Sifting through crystals of three elements for a given transverse speed of sound

Among 11 crystals of three elements, the aim is one with a transverse speed of sound of 2.355 km/s, give or take 0.080 km/s. The transverse speed of sound is calculated with PET-OMat-S in UPET for one candidate after another. The table below lists the mean nearest-neighbour distance of each candidate, taken from earlier calculations.

| candidate | structure | mean nearest-neighbour distance (Å) |
|---|---|---|
| Ni4Hg3Sn3 | P2/m | 2.64 |
| Cr2AsP | Pmn2_1 | 2.34 |
| AlCu12Sn3 | P-6m2 | 2.60 |
| Lu2Fe3Si5 | Ibam | 2.41 |
| AlInAs2 | P-4m2 | 2.54 |
| Si4SnC5 | I-4 | 1.92 |
| Ti2AlW | P4/mmm | 2.75 |
| Nb4CrN5 | C2/m | 2.13 |
| Al4AsP3 | P-43m | 2.40 |
| HfCoNi | Imma | 2.56 |
| NaLi5S3 | Imm2 | 2.45 |

A useful pattern holds for crystals of three elements in earlier results: a larger mean nearest-neighbour distance mostly comes with a lower transverse speed of sound.

To begin, NaLi5S3 is calculated. Its transverse speed of sound is 3.291 km/s. Above the target, then. Next in line is Ni4Hg3Sn3, chosen for its larger mean nearest-neighbour distance of 2.64 Å, and it gives 1.740 km/s. A straight line through the last two results puts the target at a mean nearest-neighbour distance of about 2.56 Å. Of the candidates left, HfCoNi comes nearest (2.56 Å), and it gives 2.466 km/s. Too high, then. Next is AlCu12Sn3, whose mean nearest-neighbour distance of 2.60 Å is larger, and it yields 2.226 km/s. In the end, no crystal turned up. Between 2.56 Å and 2.60 Å is where the mean nearest-neighbour distance of the sought crystal ought to fall, according to both the rule behind the search and the values obtained so far, but every candidate not yet tried lies outside that band. The best near miss was HfCoNi, at 2.466 km/s.